## Finding the strain along [0001] under uniaxial stress that gives ScAlIn2O6 (R3) a set density

We sought the strain along [0001] under uniaxial stress at which the density of ScAlIn2O6 (R3) reached 5.97 g/cm³ to within 0.01 g/cm³, using PET-OMAD-S calculations in UPET 0.3.1. The available runs covered -4.5, -3, -1.5 and 0 % and no other settings.

A first run at −1.5 % gave 5.93 g/cm³.

So far the value had been too low. As stretching a crystal usually lowers its density, the search continued at −3 %, where the result was 5.97 g/cm³. The value was within the tolerance, which ended the search.